To find which of 8 crystals that contain gallium has a band gap of 1.73 eV within 0.10 eV, candidates are calculated singly with mBJ in VASP. Structures used here come from an earlier relaxation with PBEsol.

The candidates and their known mean atomic masses are:

| candidate | mean atomic mass (u) |
|---|---|
| ScGaN2 (Pna2_1) | 35.67 |
| ScAlGa2N4 (P2/m) | 33.43 |
| AlGa2InSb4 (Cm) | 96.04 |
| GaP (zinc blende) | 50.35 |
| ScGaIn6O12 (R3) | 49.78 |
| GaInO3 (R3c) | 46.51 |
| AlGaIn2O6 (P-6m2) | 42.23 |
| AlGa3O6 (Cm) | 33.21 |

Among crystals that contain gallium, a higher mean atomic mass has mostly gone with a smaller band gap in earlier results. The search uses this to pick the next candidate.

For AlGaIn2O6, the first candidate, the band gap comes out as 3.90 eV. With the value too high, the next candidate is AlGa2InSb4, with a higher mean atomic mass (96.04 u). It yields 0.59 eV. With the value too low, the next candidate is GaP, with a lower mean atomic mass (50.35 u). It yields 2.38 eV. The results so far and the rule guiding the search place the wanted crystal at a mean atomic mass between 50.35 u and 96.04 u. No untried candidate falls in this range. The closest result was that of GaP, at 2.38 eV.